Which of the crystals that contain chlorine meets the maximum zone-centre phonon frequency without LO shift requirement

We look for a crystal with a maximum zone-centre phonon frequency without LO shift of 462.54 cm⁻¹, within 20.00 cm⁻¹, among 13 crystals that contain chlorine. Candidates are calculated one at a time with PET-OMAD-S, using UPET.

The following table gives the bulk modulus of the candidates, based on earlier calculations.

| candidate | structure | bulk modulus (GPa) |
|---|---|---|
| Mg2Ge2N3Cl3 | R3 | 78.44 |
| BaICl | P4/nmm | 26.54 |
| Ca4CCl4 | I4/mmm | 50.63 |
| Ni2NCl | P-4m2 | 95.02 |
| CsCuICl | P4/mmm | 16.79 |
| Y3Si2Cl | P-3m1 | 56.34 |
| Cs2Au2Br3Cl3 | Fmm2 | 14.69 |
| RbBa2PCl2 | P-6m2 | 25.71 |
| Cd4CCl4 | I4/mmm | 70.89 |
| Na4TlBrCl4 | R-3m | 22.69 |
| RbCl | rock salt | 16.33 |
| KCl | rock salt | 17.89 |
| Ca6As2Br3Cl3 | P-4m2 | 38.86 |

Earlier results for crystals that contain chlorine show that those with a higher bulk modulus mostly have a higher maximum zone-centre phonon frequency without LO shift. This guides the choice of candidates. The search begins with Mg2Ge2N3Cl3. Its maximum zone-centre phonon frequency without LO shift is 740.89 cm⁻¹. Since the value is too high, the next choice is Ca4CCl4, with a lower bulk modulus of 50.63 GPa. The result is 421.17 cm⁻¹. A linear estimate from the last two results places the target near a bulk modulus of 54.23 GPa. The closest remaining candidate is Y3Si2Cl (56.34 GPa), which gives 304.13 cm⁻¹. With Y3Si2Cl, the value moved away from the target despite the rule of thumb, so the bulk modulus is not the whole story. The search carries on from here. Since the value is too low, the next choice is Cd4CCl4, with a higher bulk modulus of 70.89 GPa. The result is 457.36 cm⁻¹. With this result, the search for a crystal near 462.54 cm⁻¹ is complete.